**Pressure and the density of NiPt2Ge2 (Amm2)**

Target: a density of 13.148 g/cm³ ± 0.030 g/cm³ for NiPt2Ge2 (Amm2). Setting varied: pressure. Method: PBEsol in CP2K. Runs are available only at 0, 2.5, 5 and 7.5 GPa.

The first run, at 0 GPa, gives 12.957 g/cm³.

The result so far is too low. Since pressure raises the density, the next run uses 5 GPa, which gives 13.330 g/cm³.

A straight line through the last two runs reaches the target at about 2.6 GPa. The nearest available setting, 2.5 GPa, gives 13.149 g/cm³.

This meets the target of 13.148 g/cm³ within the allowed deviation. No further runs are needed.

The following table gives every run in the sequence in which it was carried out.

| pressure (GPa) | density (g/cm³) |
|---|---|
| 0 | 12.957 |
| 5 | 13.330 |
| 2.5 | 13.149 |